A band gap of 2.15 eV, within 0.30 eV, is wanted from one of 11 crystals that contain nitrogen. Calculations with r2SCAN in the unnamed code test the candidates one after another.

The volume per atom of every candidate is known from earlier calculations. The table lists them.

```
candidate  structure  volume per atom (Å³)
GaN         P6_3/mmc                  11.2
GdN             P4mm                  13.8
AlN        CsCl type                   8.6
Ga2InN3       Cmc2_1                  12.6
H7NF4            R3c                   8.3
Ta3N          I4/mmm                  15.2
Y2AlN3        I4/mmm                  13.0
Si3N4         P6_3/m                  10.4
BH12C3N          R3m                   8.2
Mn3SbN         Pm-3m                  14.5
B4AsN3         I-42m                   7.6
```

A guide for crystals that contain nitrogen: when the volume per atom is larger, the band gap is mostly smaller. Earlier results show this.

We start with AlN, which gives 0.00 eV. Since the value is too low, the next candidate has a smaller volume per atom. That is B4AsN3, with 7.6 Å³. Its result is 2.25 eV. That matches the target of 2.15 eV. The search ends here.